At which pressure does the lattice parameter b of GaInTeSe (P2/m) come to 4.1703 Å, within 0.0010 Å? The following runs with r2SCAN in VASP 6.6.1 settle this. Only the settings 0, 1, 2 and 3 GPa can be used for runs.

The search begins with a run at 0 GPa, which gives 4.1803 Å. The current value is too high. Since pressure usually shortens the lattice parameters, the next setting has to lie on the side that corrects this, which is 1 GPa. It gives 4.1705 Å. This meets the target within the tolerance, and the search is complete after two runs.